## Screening crystals that contain scandium for a target density of states near the Fermi level

Which of 11 crystals that contain scandium has a density of states near the Fermi level within 0.010 states/eV per atom of 0.267 states/eV per atom? Candidates are calculated one by one with PBE in VASP. Earlier calculations provide the volume per atom of all candidates. They are collected in the table below.

| candidate | volume per atom (Å³) |
|---|---|
| ScNbTe3 (R-3) | 27.6 |
| ScBe5 (P6/mmm) | 10.4 |
| Sc2AlGaP4 (P4/mmm) | 18.2 |
| YSc3BN5 (R3m) | 10.9 |
| LiScC2 (P4/nmm) | 10.9 |
| YSc2Al2Sb5 (R3m) | 25.8 |
| Sc2Cu3Ru3C2 (Pmmm) | 13.2 |
| ScAgC2 (P4/nmm) | 13.0 |
| LaScCrGa6 (F-43m) | 19.2 |
| Li2ScTiRh4 (R-3m) | 14.2 |
| ScZr3Si4 (Imm2) | 17.8 |

For crystals that contain scandium, earlier results link a larger volume per atom with a higher density of states near the Fermi level in most cases. Candidates are picked on that basis.

For the first candidate, Sc2Cu3Ru3C2, the density of states near the Fermi level comes out as 0.413 states/eV per atom.

The value exceeds the target, so the search moves to a smaller volume per atom. ScBe5, at 10.4 Å³, gives 0.258 states/eV per atom.

This crystal is the one that was looked for, and the search ends here.